Using SevenNet with SevenNet-0, 11 crystals that contain vanadium are screened one at a time for a mean nearest-neighbour distance of 2.991 Å, within 0.020 Å. For guidance, the table gives the already known mean atomic mass of every candidate.

| candidate | mean atomic mass (u) |
|---|---|
| V2C (Fd-3m) | 37.96 |
| Ta2Nb2VMoN6 (P-6) | 64.89 |
| Zr3V (Fm-3m) | 81.15 |
| Ca2VRhO6 (P4/mmm) | 33.00 |
| CaV2As2 (P-3m1) | 58.36 |
| V10Si3Sn3 (P-62m) | 59.36 |
| VSiGe (I4mm) | 50.55 |
| NbVC2 (P4/mmm) | 41.97 |
| ZrTiVN3 (I4mm) | 38.68 |
| V3Co (Pm-3n) | 52.94 |
| VWSi2 (Pmc2_1) | 72.74 |

Among crystals that contain vanadium, a higher mean atomic mass has mostly gone with a larger mean nearest-neighbour distance in earlier results, and the search uses this as a guide.

1. NbVC2 was calculated first and gives 2.143 Å.
2. Too low. Moving to a higher mean atomic mass, the next candidate is Zr3V (81.15 u), which gives 2.994 Å.

That matches the target of 2.991 Å, and the search ends after two runs.